Among 14 crystals of space group I4/mmm, one with a formation energy of −2.892 eV/atom ± 0.100 eV/atom is to be found. TM calculations in VASP are made for one candidate at a time.

From earlier calculations, the following values of mean nearest-neighbour distance are available for the candidates:

\begin{tabular}{lr}
\hline
candidate & mean nearest-neighbour distance (Å) \\
\hline
Sr3Ga2O6 & 2.08 \\
Pd2W & 2.70 \\
NbPd2 & 2.74 \\
Nb2W & 2.79 \\
CaAg2Ge2 & 2.65 \\
V2In & 2.63 \\
V2W & 2.63 \\
Pd2Mo & 2.70 \\
Zr2N2O & 2.04 \\
Sr3Ga2S6 & 2.51 \\
Sr3Ga2Se6 & 2.64 \\
Ca2VO4 & 2.02 \\
TaPd2 & 2.73 \\
Hf2N2O & 2.02 \\
\hline
\end{tabular}

Earlier results for crystals of space group I4/mmm show that those with a larger mean nearest-neighbour distance mostly have a higher formation energy. This was used to guide the choice of candidates.

1. The search is started with Sr3Ga2S6. Its formation energy is found to be −1.487 eV/atom.
2. With the result above the target, Sr3Ga2O6 is calculated next, as its mean nearest-neighbour distance of 2.08 Å is smaller. This yields −2.534 eV/atom.
3. The value lies above the target, and a candidate with a smaller mean nearest-neighbour distance is taken: Ca2VO4 (2.02 Å), which gives −2.902 eV/atom.

The search is complete at this point. The crystal sought is this one, found after three runs.